## Searching crystals that contain palladium for a target maximum atomic spin moment

Which of 9 crystals that contain palladium has a maximum atomic spin moment of 3.473 μB, within 0.100 μB? We calculate the maximum atomic spin moment for one candidate at a time with PBEsol in VASP 6.6.1.

Earlier calculations give the mean nearest-neighbour distance for every candidate. These values are collected in the following table.

```
candidate           mean nearest-neighbour distance (Å)
NiPd (Pmmn)                                       2.509
Co3Pd2 (I4/mmm)                                   2.517
NiPd2Pt2Ge (Pmmm)                                 2.475
Fe2Ni3Pd3 (Pm)                                    2.511
Fe3Co2Pd (P-3m1)                                  2.420
Fe3Pd (R-3m)                                      2.496
Fe3Co4Pd4Pt (Pmm2)                                2.582
MnAlPd2 (Heusler)                                 2.638
FeCoNiPd (Pmmm)                                   2.525
```

Earlier results for crystals that contain palladium suggest a rule. Those with a larger mean nearest-neighbour distance mostly show a larger maximum atomic spin moment, and this steers the choice.

1. We start with Fe2Ni3Pd3 and obtain a maximum atomic spin moment of 2.755 μB.
2. Since the value is below the target, the next choice is Fe3Co4Pd4Pt, whose mean nearest-neighbour distance is larger at 2.582 Å. The result is 2.959 μB.
3. We need a higher value and therefore a larger mean nearest-neighbour distance. The next candidate, MnAlPd2 (2.638 Å), yields 3.718 μB.

The earlier results narrow the wanted mean nearest-neighbour distance to the range from 2.582 Å to 2.638 Å. None of the candidates not yet computed lies inside it, so the search stops here. The result closest to 3.473 μB was that of MnAlPd2, 3.718 μB.